Which of the crystals of space group I4_1/amd has the wanted volume per atom

The goal is to find, among 11 crystals of space group I4_1/amd, a crystal whose volume per atom is 17.55 Å³ to within 1.00 Å³. The volume per atom was computed with PBE in VASP, candidate by candidate. Known mean atomic mass for all candidates:

```
candidate  mean atomic mass (u)
Mo                         96.0
In2P                       86.9
BBr2                       56.9
Al2Co                      37.6
Ti                         47.9
Na                         23.0
Ho4S                      138.4
F                          19.0
Nb                         92.9
Cu2H                       42.7
Sr4ZrPt                   106.1
```

Earlier results for crystals of space group I4_1/amd show that a higher mean atomic mass mostly goes with a larger volume per atom, so that's a useful guide for picking the next candidate. First up: Ho4S, with a volume per atom of 27.93 Å³. Too high. Moving to a lower mean atomic mass, the next candidate is Sr4ZrPt (106.1 u), which gives 49.47 Å³. Sr4ZrPt went in the opposite direction to what the mean atomic mass suggested, so the mean atomic mass is only a rough guide. Since the result is above the target, I picked a crystal with a lower mean atomic mass, F with 19.0 u, and got 5.49 Å³. A straight-line fit to the last two points suggests a mean atomic mass of about 42.9 u. That makes Cu2H (42.7 u) the best remaining pick, and it comes out at 8.92 Å³. A straight line through the last two results puts the target at a mean atomic mass of about 102.3 u. Of the candidates left, Mo is closest (96.0 u), and it gives 16.92 Å³. This crystal fits 17.55 Å³, which means the search is over after five runs.